Matching a required mean nearest-neighbour distance within a set of crystals that contain niobium

Which of 11 crystals that contain niobium reaches a mean nearest-neighbour distance of 2.943 Å within 0.030 Å? I address this with r2SCAN calculations in the unnamed code, one candidate after another.

I use the known mean atomic mass of the candidates, given below, to guide the search.

```
candidate    structure  mean atomic mass (u)
NbCu2             Immm                  73.3
TiTaNbCN2           Pm                  60.3
Ba2TiNbO6       P4/mmm                  51.1
Ti3NbO8           P2/m                  30.4
ZrNbC2           P-3m1                  52.0
Nb3Ag       Cu3Au type                  96.6
LaNbAlPbO6      P4/nmm                  56.2
Nb4AlN5           C2/m                  46.9
TaNbP2          P4/mmm                  84.0
HfNbCN              C2                  74.4
NbAlO4            C2/m                  30.6
```

I guide the selection by a trend seen in earlier results for crystals that contain niobium: a higher mean atomic mass mostly comes with a larger mean nearest-neighbour distance.

A first calculation for HfNbCN yields 2.220 Å.

Since the value is too low, the next candidate should have a higher mean atomic mass. I take Nb3Ag (96.6 u), which yields 2.928 Å.

This crystal matches the target of 2.943 Å within the tolerance, so it is the one I was looking for. The search took two runs.